From a set of 8 crystals of space group R-3m that contain palladium, a crystal with a density of states near the Fermi level of 1.7 states/eV per atom, within 0.1 states/eV per atom, is to be found. For this, PBE calculations in VASP are carried out on one candidate after another. Earlier calculations provide the volume per atom for every candidate. These values are given in the following table.

| candidate | volume per atom (Å³) |
|---|---|
| PdRu | 14.4 |
| LiY3Zn2Pd2 | 23.1 |
| Fe4Pd3 | 13.8 |
| Ni3Pd2 | 12.9 |
| Pd6GeBi | 16.6 |
| LiY3Hg2Pd2 | 24.9 |
| LiY3Cd2Pd2 | 24.1 |
| CoPdSe2 | 18.6 |

The choice of the next candidate is guided by earlier results for crystals of space group R-3m that contain palladium, in which a larger volume per atom is mostly accompanied by a lower density of states near the Fermi level.

The first crystal taken up is Fe4Pd3, and its density of states near the Fermi level is found to be 1.0 states/eV per atom. Since the value falls short of the target, the next candidate should have a smaller volume per atom. The calculation for Ni3Pd2, whose volume per atom is 12.9 Å³, gives 1.7 states/eV per atom. With this result inside the tolerance, the search identifies this crystal as the one sought.